The question is which strain along [11-20] under uniaxial stress brings the volume per atom of GaAlP2 (P3m1) to 20.608 Å³, within 0.020 Å³. It is answered with PBE+D3 in GPAW 26.7.0. Values are available at -1.5, -0.75, 0, +0.75 and +1.5 %. Other settings have no entries.

The search begins at −0.75 %, with a result of 20.688 Å³. Because stretching a crystal usually gives it more volume, a value that is too high calls for a move to −1.5 %. The run with −1.5 % gives 20.605 Å³. This matches the target of 20.608 Å³ within the tolerance. The search stops after two runs.